### Searching films that contain silicon for a target ionisation energy

Which of these 10 films that contain silicon has an ionisation energy of 4.61 eV, give or take 0.09 eV? We go through them one by one, computing the ionisation energy with WC in GPAW. The crystal structures were relaxed beforehand with PBEsol, and these calculations start from those structures. Here is the band gap for each candidate, taken from earlier calculations:

```
candidate        crystal structure                     film  band gap (eV)
SrAl2Si2(11-20)              P-3m1                    8.4 Å           0.40
SiSn(100)                     Ama2          4.2 Å, H-capped           1.93
Si5Sn(010)                    Imm2         11.9 Å, H-capped           0.59
Si2Sn(100)                I4_1/amd          6.1 Å, H-capped           0.82
SiGeN2O(001)                  P2_1                    9.6 Å           2.69
Si6SeO11(10-11)                  –  14 Å, Se at the surface           1.26
Si6SO11(10-11)                   –   14 Å, S at the surface           1.14
SiO2(001)                 P4_12_12                    5.3 Å           3.41
Si7C(010)                       Cm                    3.6 Å           0.70
SiC2(11-20)                  P-3m1                    4.4 Å           0.17
```

What guides the choice is a trend in earlier results for films that contain silicon: where the band gap is larger, the ionisation energy is mostly higher too.

1. Beginning with SiSn(100), we get an ionisation energy of 4.93 eV.
2. The result is too high, so a crystal with a smaller band gap comes next: Si6SO11(10-11), with a band gap of 1.14 eV. It gives 6.17 eV.
3. The result for Si6SO11(10-11) moved away from the target, against the rule of thumb, so the band gap isn't the whole story. Still, the search goes on. We're above the target, so we pick SiC2(11-20), whose band gap of 0.17 eV is smaller. That gives 4.62 eV.

So the search stops here, since this crystal is the one we were after, found after three runs.